## Screening crystals that contain indium by elastic constant C13

Which of 13 crystals that contain indium has an elastic constant C13 of 26.0 GPa, within 3.0 GPa? I worked through them one at a time with SevenNet-l3i5 calculations in SevenNet 0.13.0. Earlier calculations give the formation energy of each candidate, listed in the table below.

| candidate | formation energy (eV/atom) |
|---|---|
| In6As5P (P3m1) | −0.2299 |
| AlInAs2 (P-4m2) | −0.3611 |
| Sc2AlInO6 (R3) | −2.8519 |
| In2SbP (P3m1) | −0.1311 |
| GaInSb2 (R3m) | −0.1134 |
| AlInCu2Te4 (I-4) | −0.3187 |
| La2In8Co (P4/mmm) | −0.3801 |
| InCuSe2 (R-3m) | −0.2708 |
| In3AsP2 (I-4m2) | −0.2300 |
| GaInCdSe4 (I-4) | −0.6062 |
| InAs (wurtzite) | −0.2387 |
| Lu2GaInO6 (R3) | −2.6347 |
| HfZnIn2O6 (P-6m2) | −1.9251 |

Earlier results for crystals that contain indium suggest that the elastic constant C13 is mostly lower when the formation energy is higher. That guided my choice.

The first candidate is InAs, and its elastic constant C13 comes out as 33.6 GPa. With the value too high, the next candidate is GaInSb2, with a higher formation energy (−0.1134 eV/atom). It yields 19.6 GPa. The value is too low, so In3AsP2 is tried next for its lower formation energy of −0.2300 eV/atom. It gives 39.5 GPa. This is too high, so a crystal with a higher formation energy is next: In2SbP, with −0.1311 eV/atom. It gives 27.6 GPa. So this is the crystal I was looking for.